### Volume per atom of Si5Ge5Sn2 (P3m1) as a function of strain along [11-20] under uniaxial stress: locating a target value

Using tblite with GFN1-xTB, a series of runs is made to locate the strain along [11-20] under uniaxial stress at which the volume per atom of Si5Ge5Sn2 (P3m1) matches 24.600 Å³ to within 0.010 Å³. The available runs are restricted to 0, +1, +2 and +3 %.

At 0 %, the starting point, the result is 24.531 Å³. It is known that stretching a crystal usually gives it more volume. With the present value too low, the search therefore moves to +1 %, which returns 24.605 Å³. With this the target of 24.600 Å³ is met to within tolerance, and no further runs are needed.